# Which of the sheets that contain tungsten reaches a target ionisation energy

Among 11 sheets that contain tungsten, we look for a crystal whose ionisation energy equals 5.70 eV within 0.10 eV. Each candidate is calculated in turn with rev-vdW-DF2 in VASP 6.6.1.

The following table gives the mean nearest-neighbour distance of each candidate as obtained in earlier calculations.

| candidate | form | mean nearest-neighbour distance (Å) |
|---|---|---|
| W2MoSe2S4 | single layer | 2.4373 |
| WO2F2 | 3 layers | 1.8218 |
| W2Se3S | 2 layers | 2.4781 |
| WMoTe2S2 | single layer | 2.5122 |
| WSeS | single layer | 2.4548 |
| W2TeSe3 | 2 layers | 2.5749 |
| WMoBr4O4 | single layer | 2.0562 |
| WS2 | turned 180°, S over W | 2.4157 |
| W2SeS3 | 4 layers | 2.4348 |
| WMoS4 | 2 layers | 2.4101 |
| WCl2O2 | 2 layers | 1.9972 |

Among sheets that contain tungsten, a larger mean nearest-neighbour distance mostly goes with a lower ionisation energy in earlier results. We use this trend to choose the next candidate.

For W2Se3S, the first candidate, we obtain an ionisation energy of 5.03 eV. To bring the value up, we select WS2, whose mean nearest-neighbour distance of 2.4157 Å is smaller, and obtain 5.56 eV. The last two results place the target at a mean nearest-neighbour distance of about 2.3992 Å on a straight line. Nearest among the remaining crystals is WMoS4 (2.4101 Å), which gave 5.64 eV. With this result, the search finds the crystal that matches the target of 5.70 eV.